Finding a target formation energy within crystals that contain silicon

Among 10 crystals that contain silicon, I search for a formation energy of -2.48 eV/atom within 0.10 eV/atom, using r2SCAN in VASP 6.6.1 for one candidate after another. From earlier calculations, I already have the volume per atom for every candidate:

```
candidate           volume per atom (Å³)
Ti2WMoSi4Ge4 (C2)                  14.62
PdPtSi2 (P2_1/m)                   14.96
Zr7NiSi8 (Pm)                      17.26
SiSn2N4 (spinel)                   11.38
Co3PtRuSi10 (Imm2)                 13.60
MgZnSi2O6 (Cm)                      9.71
SiSnPbC (Pm)                       22.69
Hf2SiSnO8 (Immm)                   11.09
Cu2HgSiSe4 (I-42m)                 22.55
Si2GeSnPbC3 (Pm)                   15.99
```

Earlier results for crystals that contain silicon show that those with a larger volume per atom mostly have a higher formation energy. I used this to choose among the candidates. For Zr7NiSi8, the first candidate, I get -0.79 eV/atom. To bring the value down, I pick SiSn2N4, with a smaller volume per atom (11.38 Å³), and get -0.17 eV/atom. The result for SiSn2N4 moved away from the target, against the rule of thumb, so the volume per atom is not all that counts. I continue the search. To bring the value down, I pick MgZnSi2O6, with a smaller volume per atom (9.71 Å³), and get -2.49 eV/atom. It matches the target of -2.48 eV/atom, so the search ends with this crystal.